This section determines the pressure at which the band gap of PbTe (rock salt) equals 0.583 eV to within 0.010 eV, using PBEsol calculations in VASP 6.6.1. Runs can be performed at 0, 1.5, 3 and 6 GPa and at no other settings.

The first run, at 6 GPa, gives 0.385 eV. The search began at an extreme of the available settings. The value obtained there was too low, which leaves only settings on one side. Of these, 1.5 GPa is taken next and gives 0.580 eV. This value meets the target of 0.583 eV within the tolerance, and no further run is needed.